Among 9 crystals of two elements, we look for an elastic constant C11 of 398.66 GPa. A deviation of up to 20.00 GPa is accepted. Candidates are calculated one by one with PBEsol, using VASP 6.6.1. Here is the mean nearest-neighbour distance for each candidate, taken from earlier calculations.

| candidate | structure | mean nearest-neighbour distance (Å) |
|---|---|---|
| NaCd | CsCl type | 3.19 |
| NaHg2 | P6/mmm | 3.00 |
| Re2Si | I4/mmm | 2.55 |
| NbMo | CsCl type | 2.77 |
| OsB2 | P6_3/mmc | 1.97 |
| Au3Sn | Fm-3m | 2.90 |
| Mn3Ga | Fm-3m | 2.45 |
| NiS | P4_2/mmc | 2.17 |
| Hf3N4 | Fd-3m | 2.10 |

In crystals of two elements, mean nearest-neighbour distance and elastic constant C11 mostly move in opposite directions: a larger mean nearest-neighbour distance goes with a lower elastic constant C11. Earlier results show this, and we use it here.

The first candidate is Re2Si. Its elastic constant C11 comes out at 555.96 GPa.

Above the target. Next candidate: Au3Sn, with a larger mean nearest-neighbour distance of 2.90 Å. Result: 115.90 GPa.

A straight line through the last two results puts the target at a mean nearest-neighbour distance of about 2.68 Å. Of the remaining candidates, NbMo comes nearest (2.77 Å). It gives 407.90 GPa.

This crystal meets the target of 398.66 GPa. The search ends after three runs.